The transverse strain of HfB2 (P6/mmm) as the strain along [0001] under uniaxial stress is varied

Using r2SCAN in GPAW, we searched for the strain along [0001] under uniaxial stress at which HfB2 (P6/mmm) has a transverse strain of −0.27 %, within 0.03 %. Only -1.6, -0.8, +0.8 and +1.6 % are available as settings for the runs.

Starting at +0.8 %, we obtain −0.15 %. It is known that a crystal that is stretched in one direction usually shrinks across it. The result so far was too high, so the next setting was +1.6 %. This gave −0.29 %. The result is close enough to −0.27 %, so no further runs were needed.